Tuning the mean nearest-neighbour distance of GeAsSe (single layer) by biaxial strain in its plane

Task: find the biaxial strain in its plane at which the mean nearest-neighbour distance of GeAsSe (single layer) reaches 2.4101 Å, within 0.0008 Å. Calculations with PBEsol in GPAW answer this. At 0, +1, +2 and +3 % a run is possible, and at no other setting.

A first calculation at 0 % returns 2.3978 Å.
The value so far is too low. Since stretching a crystal usually moves its atoms apart, the next setting is +2 %. It gives 2.4104 Å.
That is within the tolerance of the target, so the search ends.
For exactly 2.4101 Å, interpolation between runs gives about +1.95 %.